This search finds the biaxial strain in the (100) plane that gives Sr2Sn2As3Cl3 (Cm) a density of 4.57 g/cm³, within 0.01 g/cm³. Each run is a rev-vdW-DF2 calculation in VASP 6.6.1. Only the settings -2.25, -1.5, -0.75 and 0 % can be computed.

A first calculation at 0 % returns 4.46 g/cm³. So far the result is too low. Because stretching a crystal usually lowers its density, the search moves to -0.75 %. The result there is 4.50 g/cm³. Drawing a straight line through the last two points puts the target near -2.06 %. At -2.25 %, the nearest available setting, the value is 4.57 g/cm³. This is within the tolerance, so the search ends.